**On the volume per atom required for a given pressure of GaAs (zinc blende)**

The task is to find the volume per atom at which the pressure of GaAs (zinc blende) reaches -0.5 GPa, within 0.3 GPa. This is answered by calculations with r2SCAN+D3(BJ) in VASP 6.6.1. Runs are possible at 21.234, 21.686, 22.59 and 23.041 Å³, and at no intermediate or other setting.

A first run is made at 21.686 Å³. It gives 2.8 GPa. With the value too high, the choice of the next setting follows from physics: a smaller volume means a higher pressure. The run at 22.59 Å³ gives -0.5 GPa. This lies within the tolerance of the target value, and no further runs are needed.